Which of 10 sheets that contain selenium has a band gap of 1.148 eV, within 0.050 eV? To answer this, rev-vdW-DF2 calculations in Quantum ESPRESSO were run for one candidate at a time.

Each candidate's mean nearest-neighbour distance, as obtained in earlier calculations, is given in the following table.

```
candidate                            form  mean nearest-neighbour distance (Å)
Ge4SeS3                      single layer                                 2.45
MoSe2       turned 180°, Se over a hollow                                 2.54
TiSe2                        single layer                                 2.55
GeSe              turned 180°, Ge over Ge                                 2.55
ZrHfTe2Se2                       2 layers                                 2.75
Mo4Se7S                      single layer                                 2.49
CdSiTe2Se                    single layer                                 2.78
GaSe                             3 layers                                 2.46
VSe2                         single layer                                 2.47
Mo3Te2Se4                    single layer                                 2.60
```

The search drew on earlier results for sheets that contain selenium, in which a larger mean nearest-neighbour distance mostly coincided with a smaller band gap. The first calculation, for VSe2, returned 0.000 eV. The result lay below the target. The next candidate, Ge4SeS3, had a smaller mean nearest-neighbour distance (2.45 Å) and gave 1.173 eV. It matched 1.148 eV within the tolerance, which identified it as the crystal looked for. The search took two runs.